This entry determines the shear strain between [010] and [100] at which TiSi (Pnma) attains a mean nearest-neighbour distance of 2.4644 Å, within a tolerance of 0.0005 Å. The calculations use PET-OMAD-S and were run in UPET 0.3.1. Calculations can be performed only at the following settings: 0, +1.2, +2.4 and +3.6 %.

Starting at 0 %, one obtains 2.4655 Å. A value that is too high at the extreme setting used first confines the search to one side. Accordingly, the next run is made at +1.2 % and gives 2.4642 Å. This value lies within the tolerance, so no further runs are needed. An interpolation between the runs places the exact value of 2.4644 Å at approximately +1.02 %.